### On the strain along [110] under uniaxial stress at which BAs (zinc blende) attains a set density

The search concerns BAs (zinc blende): which strain along [110] under uniaxial stress gives a density of 5.10 g/cm³, within 0.01 g/cm³? It is carried out with optB88-vdW in CP2K 2026.2. Calculations are possible at -2.25, -1.5, -0.75 and 0 % and at no other setting.

The search begins at 0 %, which gives 5.04 g/cm³. The value so far is too low. Since stretching a crystal usually lowers its density, -1.5 % was run next. It gave 5.10 g/cm³. With this, the target of 5.10 g/cm³ is matched within the tolerance. The search ends here.